The lattice parameter a of crystals with the cubic perovskite structure and a search for a target value

We search 9 crystals with the cubic perovskite structure for one with a lattice parameter a of 4.51 Å. A deviation of up to 0.02 Å is accepted. Each candidate is calculated in turn with PBE+SOC in SIESTA 5.4.2.

The table below lists the mean atomic mass of each candidate. These values are already known.

| candidate | mean atomic mass (u) |
|---|---|
| CsCaF3 | 46 |
| CsHgF3 | 78 |
| CsPbBr3 | 116 |
| BaZrO3 | 55 |
| BaSnO3 | 61 |
| CsCdF3 | 60 |
| SrTiO3 | 37 |
| BaTiO3 | 47 |
| RbCdF3 | 51 |

Earlier results for crystals with the cubic perovskite structure help here. In them, mean atomic mass and lattice parameter a mostly increase together. The choice of candidate follows from this. The search begins with CsPbBr3, which gives 6.01 Å. The value lies above the target. So the next candidate should have a lower mean atomic mass. We take CsCdF3, whose mean atomic mass is 60 u. The result is 4.51 Å. The result lies within the tolerance. So this is the crystal sought.